### Locating the strain along [111] under uniaxial stress at which Si3SnC4 (P-43m) attains a prescribed transverse strain

For Si3SnC4 (P-43m), the aim is to find the strain along [111] under uniaxial stress at which the transverse strain comes to -0.25 % within 0.03 %. Calculations with GFN1-xTB, carried out in tblite, settle the matter. At our disposal are runs at the settings -1.6, -0.8, +0.8 and +1.6 % and at no others, and it is within this set that the answer has to be found.

We begin at -1.6 %, where the calculation gives 0.31 %. It is known that a crystal that is stretched in one direction usually shrinks across it. With the current value too high, this fixes the side on which the search must continue, and the run with -0.8 % returned 0.15 %. The direction was right but the step too small, so the next run is made further on, at +1.6 %, and gives -0.30 %. With the target bracketed by the runs at -0.8 % and +1.6 %, the next setting is +0.8 %, lying between them. It yields -0.16 %. Between +0.8 % and +1.6 % there is no further setting to try, and neither of them brings the result within the tolerance of the target. The closest approach is that of +1.6 %, which gives -0.30 %. If the result varied linearly between the two, it would reach -0.25 % at about +1.31 %.